This entry records a search among 10 crystals that contain hydrogen for one with an effective hole mass of 2.96 mₑ, to within 0.10 mₑ. Candidates are calculated one after another using HSE06+D3(BJ) in the unnamed code. Prior to these calculations, all structures had been relaxed using r2SCAN+D3(BJ).

Earlier calculations provide the minimum direct gap for every candidate, as given in the following table.

| candidate | structure | minimum direct gap (eV) |
|---|---|---|
| H2Se6C7 | P-1 | 1.79 |
| H2C9S2I2N2 | P-1 | 2.20 |
| H3C4S2NO | P-1 | 1.91 |
| H2C7O6 | P-1 | 3.25 |
| H8C16S3 | P2_12_12_1 | 3.68 |
| CdH6C2 | P2_1/c | 4.89 |
| ZnH6C2 | P2_1/c | 5.70 |
| SnH20Se2C8Cl4 | P2_1/c | 3.71 |
| TeH8C13 | P2/c | 2.98 |
| H3Se2C4NO | P-1 | 1.35 |

Among crystals that contain hydrogen, a larger minimum direct gap has in earlier results mostly gone with a larger effective hole mass, and the selection is made accordingly.

The first calculation, for H3Se2C4NO, yielded 0.53 mₑ. The value lies below the target. The next calculation was for SnH20Se2C8Cl4, which has a larger minimum direct gap (3.71 eV), and the result was 3.01 mₑ. This identifies the crystal in question, and no further candidates were examined.